Among 11 crystals that contain boron, we look for one with a minimum direct gap of 3.842 eV, within 0.300 eV. Each candidate is calculated in turn, using mBJ in VASP. We take the structures as relaxed with PBEsol, a separate method from the one behind the tabulated values. The candidates and their known mean atomic masses are as follows.

```
candidate,structure,mean atomic mass (u)
BAs,wurtzite,43
TaBC2,P6_3mc,54
NaBH4,P4_2/nmc,6
AlGa2BN4,Pm,29
Al2InBN4,P3m1,29
Ga2BP3,I-4m2,41
GaBP2,P-4m2,36
BP,wurtzite,21
LiSiBO4,I-4,16
BAsO4,I-4,25
LiGeBO4,I-4,22
```

We choose with a rule drawn from earlier results for crystals that contain boron: a higher mean atomic mass mostly means a smaller minimum direct gap.

We start with BAs, whose minimum direct gap comes out as 2.747 eV. The result lies below the target. We therefore move to GaBP2, with a lower mean atomic mass of 36 u, and obtain 1.469 eV. The result for GaBP2 runs against the guide and away from the target, which shows that the mean atomic mass alone does not settle the matter. The search continues. To bring the value up, we pick BAsO4, whose mean atomic mass of 25 u is lower. This yields 7.158 eV. The value exceeds the target, so we turn to a crystal with a higher mean atomic mass. For AlGa2BN4, at 29 u, the result is 3.978 eV. The search is therefore over: this crystal meets the requirement.